Calculations with r2SCAN in GPAW 26.7.0 were made to find at which biaxial strain in the (001) plane the mean nearest-neighbour distance of TiSi3C4 (P-4m2) would come to 1.895 Å, with a tolerance of 0.002 Å. Calculations could be performed at -2, -1, 0, +1 and +2 %, and at these settings alone.

Starting at 0 %, the calculation gave 1.912 Å. Because stretching a crystal usually moves its atoms apart, and the value up to this point was too high, -1 % was taken as the next setting. It yielded 1.904 Å.

By a linear estimate through the last two points, the target lay at about -2.1 %. At -2 %, the nearest setting that could be used, the result was 1.896 Å. It fell within the tolerance, so the search stopped at this point.